Which of 8 crystals of space group P1 that contain hydrogen has a band gap of 1.76 eV, within 0.20 eV? I calculate the band gap with PBEsol in VASP, one candidate at a time.

I already have the mean atomic mass for every candidate, as listed here.

<table>
<tr><th>candidate</th><th>mean atomic mass (u)</th></tr>
<tr><td>NaGeH5</td><td>14.38</td></tr>
<tr><td>H8C2O</td><td>4.37</td></tr>
<tr><td>K2AuH3</td><td>46.37</td></tr>
<tr><td>Be16H</td><td>8.54</td></tr>
<tr><td>MgBH5</td><td>5.74</td></tr>
<tr><td>MgH2</td><td>8.77</td></tr>
<tr><td>H21ClO10</td><td>6.77</td></tr>
<tr><td>CaSiH6</td><td>9.28</td></tr>
</table>

I chose candidates with this in mind: among crystals of space group P1 that contain hydrogen, earlier results show that the band gap is mostly smaller where the mean atomic mass is higher. I start with MgBH5, whose band gap comes out at 3.53 eV. To bring the value down, I pick NaGeH5, with a higher mean atomic mass (14.38 u), and get 2.99 eV. The result is too high. I move to a higher mean atomic mass and try K2AuH3 (46.37 u), which gives 1.73 eV. This crystal meets the target of 1.76 eV, which ends the search.